Calculations with r2SCAN+rVV10 in the unnamed plane-wave code are used to search 11 sheets that contain sulfur. The target is a minimum direct gap of 1.932 eV, with a tolerance of 0.070 eV. One candidate is calculated at a time.

For each candidate, the mean nearest-neighbour distance has already been calculated. We collect these values here.

```
candidate,form,mean nearest-neighbour distance (Å)
Bi2As2Te2SeS3,single layer,2.628
HfS2,4 layers,2.542
In2SeS,single layer,2.553
Bi2Sb2Te2SeS3,single layer,2.771
HgSO4,2 layers,1.596
Pt2Sn3S10,2 layers,2.466
SnS,single layer,2.569
Mo2Te3S,single layer,2.562
Zr3SnS8,3 layers,2.569
Li3AlGa2S6,single layer,2.320
TiSnS4,single layer,2.472
```

For sheets that contain sulfur, earlier results indicate that the mean nearest-neighbour distance and the minimum direct gap tend to move in opposite directions. This informs which candidate to try.

The search starts with Zr3SnS8, which gives 0.315 eV.

The value is too low. A smaller mean nearest-neighbour distance is called for, so Li3AlGa2S6 comes next (2.320 Å). The result is 3.238 eV.

A straight line through the two latest results suggests a mean nearest-neighbour distance of about 2.431 Å. Since Pt2Sn3S10 lies nearest, at 2.466 Å, it is calculated next. The value is 1.898 eV.

With this result the target is met. The search ends here.